The biaxial strain in the (10-10) plane at which CuH (wurtzite) attains a chosen strain normal to the plane

We ask at which biaxial strain in the (10-10) plane the strain normal to the plane of CuH (wurtzite) reaches 1.4 %, within 0.2 %, and answer this with PBEsol calculations in GPAW. Runs are available at -2, -1, +1 and +2 % and at no other settings.

The first run, at +2 %, gives -2.3 %.

The value so far is too low. Since a crystal that is stretched in a plane usually gets thinner across it, the next run moved to -1 %, which gave 1.3 %. With 1.3 % at -1 %, the target of 1.4 % is met. The search took two runs.